The task is to find the strain along [0001] under uniaxial stress at which BaMnO3 (P6_3cm) has a band gap of 0.374 eV. A deviation of 0.008 eV is allowed. Each run is a calculation with PBE, done in SIESTA. Structure relaxation was done earlier, with PBEsol. The runs can be done at -0.5, 0, +0.5 and +1 %. No other settings are possible.

The first setting is 0 %. The value there is 0.270 eV. Too low. With one point we cannot tell which way to move. So we try -0.5 %. The result is 0.214 eV. A straight line through the last two runs reaches the target at about +0.93 %. The nearest setting available is +1 %. It gives 0.375 eV. The result lies within the tolerance. We are done after three runs.